For ScAl3O6 (R3), the task is to tune the biaxial strain in the (0001) plane until the band gap is 5.24 eV to within 0.01 eV. The calculations were done with PBEsol in VASP. Keep in mind that runs are only possible at -1.5, -1, -0.5 and 0 %, so the answer has to be one of those settings.

I started at 0 % and got 5.13 eV. That first value was too low, and because it came from the setting at the edge of the range, there's just one direction left to try. -0.5 % came next and gave 5.19 eV. The linear estimate from the last two runs is about -0.92 %. I used the nearest available setting, -1 %, and got 5.22 eV. Going by a straight line through the previous two points, the target should be near -1.33 %. At -1.5 %, the nearest setting on offer, the result is 5.24 eV. That sits within the tolerance of the target, so no further runs are needed. Total: four runs.

Here is the complete set of runs in the order they were made:

| strain (%) | band gap (eV) |
|---|---|
| 0 | 5.13 |
| -0.5 | 5.19 |
| -1 | 5.22 |
| -1.5 | 5.24 |